### Finding the biaxial strain in the (001) plane that gives Ga2InN3 (I-4m2) a desired maximum zone-centre phonon frequency without LO shift

The question here is at which biaxial strain in the (001) plane the maximum zone-centre phonon frequency without LO shift of Ga2InN3 (I-4m2) reaches 619.4 cm⁻¹, within 2.0 cm⁻¹. Calculations with PBEsol in VASP are used to answer it. Calculations are available only at the following settings: -2, -1, 0, +1 and +2 %.

We begin at −2 % and obtain 668.1 cm⁻¹. Starting at the limit of the range, the first run gave too high a value. The remaining settings all lie on one side of it. Of these, 0 % comes next. Its run gives 643.2 cm⁻¹. The last two runs, joined by a straight line, suggest about +1.9 %. We therefore try +2 %, the nearest available setting, which gives 618.2 cm⁻¹. That is close enough to the target of 619.4 cm⁻¹, and the search stops.